Our aim was to tune the shear strain between [010] and [100] until the mean nearest-neighbour distance of MgSiO3 (Cmcm) came within 0.001 Å of 1.841 Å. All runs were done in the unnamed code with r2SCAN. Our choice was restricted to the settings we could actually run, which were 0, +1.12, +2.25 and +3.38 %.

We started at 0 % and got 1.844 Å. The value from the first run, at the extreme setting, was too high. With only one direction left to go, we moved on to +1.12 %. This run gave 1.841 Å. This is close enough to 1.841 Å, and we are done after two runs.